Which strain along [111] under uniaxial stress brings the density of WO3 (ReO3 type) to 6.884 g/cm³, within 0.006 g/cm³? Calculations with PBE, carried out in VASP 6.6.1, settle this. The available runs are limited to -3, -1.5, 0, +1.5 and +3 %.

A first calculation at +1.5 % gives 6.802 g/cm³.

The current value is too low. Since stretching a crystal usually lowers its density, the setting should move accordingly. The next run uses 0 %. Its value is 6.829 g/cm³.

A linear estimate from the last two runs puts the target near -3.1 %. We run at -3 %, the closest available setting, and obtain 6.886 g/cm³.

The result falls within the tolerance around the target. The search is complete after three runs.